Among 9 crystals that contain manganese, a crystal with a volume per atom of 8.353 Å³ ± 0.500 Å³ is sought. Candidates are calculated one by one with PBE in Quantum ESPRESSO 7.5.

For all candidates the mean atomic mass is available in advance, as listed below.

```
candidate,structure,mean atomic mass (u)
MnSn2,I4/mcm,97.5
MnRh2Sn,Heusler,94.9
MnPtTe2,P-3m1,126.3
Mn6SiGeC2,P4/mmm,45.4
MnFeNiPd,Ama2,69.0
MgMnSeO,Cm,43.6
MnCoB2,Pmn2_1,33.9
Rb2MnAuCl6,P-3m1,63.6
MnAu,CsCl type,126.0
```

Earlier results for crystals that contain manganese show that those with a higher mean atomic mass mostly have a larger volume per atom. This guides the choice of candidates.

1. The first candidate is MnSn2. Its volume per atom comes out as 20.206 Å³.
2. Above target, so the next choice is MnCoB2, with a lower mean atomic mass of 33.9 u. It yields 8.045 Å³.

This meets the target within the tolerance, and the search among the crystals ends here.